## Finding the pressure that gives Ga2BP3 (Imm2) a chosen lattice parameter a

We want to know at which pressure the lattice parameter a of Ga2BP3 (Imm2) comes to 3.537 Å, allowing a deviation of 0.009 Å. Calculations with PET-MAD-S 1.6 in UPET give the answer. You may choose only among 0, 5, 10 and 20 GPa, since no other settings can be run.

The search begins with a run at 0 GPa, which gives 3.596 Å.

At this point the value is too high. It is known that pressure usually shortens the lattice parameters, so the search moves to 5 GPa. The result there is 3.536 Å.

With this result close enough to 3.537 Å, the search ends after two runs.

Between the runs, an interpolation gives about 4.92 GPa as the point where the value equals 3.537 Å exactly.